# The density of SiP2O7 (P6_3/m) as a function of biaxial strain in the (0001) plane

I sought the biaxial strain in the (0001) plane at which the density of SiP2O7 (P6_3/m) comes to 2.89 g/cm³ with a tolerance of 0.01 g/cm³, running MACE-MPA-0 calculations in MACE 0.3.16 at several settings. The available data are limited to the settings -2, -1, 0, +1 and +2 %.

I started the search at 0 %, where the value comes out as 2.79 g/cm³.

The value so far is too low. Since stretching a crystal usually lowers its density, I move to -2 %, which gives 2.89 g/cm³.

That is close enough to 2.89 g/cm³, and the search is complete.